The question was at which biaxial strain in the (0001) plane the mean nearest-neighbour distance of Sc3InO6 (R3) comes to 2.0398 Å, within 0.0020 Å. We answered it with PET-OMAD-S+D3(BJ) calculations in UPET. No setting other than -2, -1, 0, +1 and +2 % is accessible to the calculations.

The starting point was 0 %, which gave 2.0508 Å.

So far the result is too high. It is known that stretching a crystal usually moves its atoms apart. The search therefore moves to -2 %. There the value is 2.0299 Å.

The last two runs define a straight line that meets the target at roughly -1.1 %. The nearest setting we could use was -1 %, and it gave 2.0400 Å.

This meets the tolerance. In total, the search required three runs.